# Finding the biaxial strain in the (001) plane that gives In5AsP2N2 (I-4m2) a target volume per atom

We want the biaxial strain in the (001) plane at which In5AsP2N2 (I-4m2) has a volume per atom of 21.40 Å³, give or take 0.03 Å³. The runs below use PET-OMAD-S in UPET. The choice is limited to -2, -1, 0, +1 and +2 %, so any answer has to be one of those.

I started at -2 %, which gives 21.18 Å³.

At this point the result is too low. The physics helps here: stretching a crystal usually gives it more volume. So 0 % is the sensible next step, and it returns 21.50 Å³.

A linear estimate from the last two runs says about -0.6 %. So the next run is at -1 %, the nearest available, giving 21.33 Å³.

So the search finishes without a setting that works. The target 21.40 Å³ lies between the values for the adjacent settings -1 % and 0 %, and neither is within tolerance. -1 % is the nearer of the two at 21.33 Å³. Drawing a straight line between them gives an estimate of about -0.6 %.